We sought the strain along [010] under uniaxial stress at which the transverse strain of TiSnS4 (Imma) reaches 0.14 % to within 0.03 %, using PBE calculations in VASP 6.6.1. Runs are available at -1, -0.5, +0.5 and +1 % and at no other settings.

At +1 %, the initial run gave a value of -0.26 %. The current result was too low, and given that a crystal that is stretched in one direction usually shrinks across it, the appropriate next setting was +0.5 %. This run returned -0.13 %. From a linear estimate through the last two runs, the target should be reached at roughly -0.54 %. At -0.5 %, the closest accessible setting, the value was 0.13 %. The result is within the tolerance, and no further runs were needed. In total the search took three runs.